We searched 11 crystals that contain oxygen for one with a mean nearest-neighbour distance of 2.2003 Å, to within 0.0200 Å. Candidates were calculated one after the other with SevenNet-0+D3(BJ) in SevenNet 0.13.0.

The table below lists the mean atomic mass of each candidate, which is already known.

```
candidate	mean atomic mass (u)
ZnGa2O4 (spinel)	38.4
YCuO2 (R-3m)	46.1
TiSi2O6 (C2)	22.2
NaLaZr2O6 (Pmma)	44.0
HfSi2PbO8 (Imm2)	47.5
SiGeO4 (C222_1)	27.5
GaBP2O8 (P-4)	22.5
Ba2HfTiO6 (P4/mmm)	59.7
LiTaO3 (R3c)	47.2
BaSrZrSnO6 (P4_2/mmc)	53.1
SrHfTaNbO8 (Cm)	55.7
```

For crystals that contain oxygen, earlier results indicate that the mean nearest-neighbour distance is mostly larger where the mean atomic mass is higher. The choice of candidates follows this trend.

We started with YCuO2, which gives 1.9370 Å. The value lies below the target. A crystal with a higher mean atomic mass is therefore next: Ba2HfTiO6, whose mean atomic mass is 59.7 u. It gives 2.1866 Å. With this result, the crystal is identified after two runs.